Objective: identify which of 13 crystals of space group I-4 has a shear modulus of 91.89 GPa, within 2.00 GPa. The shear modulus is calculated for one candidate at a time with SevenNet-0 in SevenNet. The mean nearest-neighbour distance of each candidate, known from earlier calculations, is listed below.

```
candidate   mean nearest-neighbour distance (Å)
Zn4SiSnO8                                 1.856
MgZnGaCuS4                                2.346
Mg2SiSnSb4                                2.706
Lu2NbVO8                                  1.905
Hf2SiGeO8                                 1.798
SnSiO4                                    1.691
AlGaCdSe4                                 2.471
Mg2SiSnAs4                                2.487
Mg2SiSnN4                                 1.901
K2BaGeO4                                  2.125
Mg2SiSnP4                                 2.380
La2NbVO8                                  1.933
LuYV2O8                                   1.855
```

Among crystals of space group I-4, a larger mean nearest-neighbour distance has mostly gone with a lower shear modulus in earlier results. The next candidate is chosen on this basis.

1. Candidate 1: Mg2SiSnN4. Calculated shear modulus: 72.70 GPa.
2. To raise the result, Hf2SiGeO8 is chosen, whose mean nearest-neighbour distance is smaller (1.798 Å). Its value is 91.14 GPa.

This crystal meets the criterion, which concludes the search.